The goal is to find the pressure at which the mean nearest-neighbour distance for Sc2SiGeO7 (Cm) comes to 1.7464 Å, within 0.0010 Å. I ran PBE calculations in VASP 6.6.1 at several settings. Runs are limited to 0, 4, 8 and 12 GPa, and no other settings are available.

I started at 12 GPa and got 1.7395 Å. As the value is too low and pressure usually brings the atoms closer together, the search shifts to 4 GPa. That run gave 1.7548 Å. Drawing a straight line through the last two results puts the target at roughly 8.4 GPa. The closest available setting, 8 GPa, gives 1.7463 Å. That's within the tolerance, so the search is done.